The target is an electron affinity of 5.3 eV, within 0.1 eV, among 10 films with (0001) faces. Each candidate is calculated separately with WC in SIESTA. Before these calculations, all structures had been relaxed with PBEsol.

The table lists the band gap of each candidate from earlier calculations.

```
candidate      crystal structure             film  band gap (eV)
SiGe(0001)                  R-3m  6.4 Å, H-capped            1.5
TiZnO3(0001)                 R-3            4.6 Å            2.9
SiO2(0001)                P3_221            7.3 Å            3.7
La2O3(0001)                P-3m1           12.1 Å            4.0
Lu2O3(0001)                P-3m1           17.2 Å            3.7
Si(0001)                P6_3/mmc  9.5 Å, H-capped            0.8
Al2O3(0001)                 R-3c            6.5 Å            5.3
Cu3AuO2(0001)               R-3m            8.7 Å            0.3
Y2O3(0001)                  R-3c            7.5 Å            3.3
Ge3N4(0001)               P6_3/m            7.7 Å            0.8
```

In earlier results for films with (0001) faces, band gap and electron affinity mostly move in opposite directions, a larger band gap coming with lower values of electron affinity. The next candidate is chosen accordingly.

For Lu2O3(0001), the first candidate, the electron affinity is 2.7 eV. That is too low, so a crystal with a smaller band gap comes next: Si(0001), with 0.8 eV. It gives 3.8 eV. The value is too low, so Cu3AuO2(0001) is tried next for its smaller band gap of 0.3 eV. It gives 5.2 eV. The search therefore ends here with the crystal sought.